Solving for pressure at a prescribed lattice parameter c of Ba2LaTaO6 (C2/m)

For Ba2LaTaO6 (C2/m), which pressure gives a lattice parameter c of 6.060 Å within 0.004 Å? Calculations with PBEsol in SIESTA 5.4.2 decide. Given: calculations can be carried out at 0, 2.5, 5 and 10 GPa and at no intermediate or further setting.

First run, at 5 GPa: 6.100 Å. It is known that pressure usually shortens the lattice parameters. With the value too high, the search moves to 10 GPa, which gives 6.062 Å. The target is 6.060 Å, and this result is within the tolerance. Total: two runs.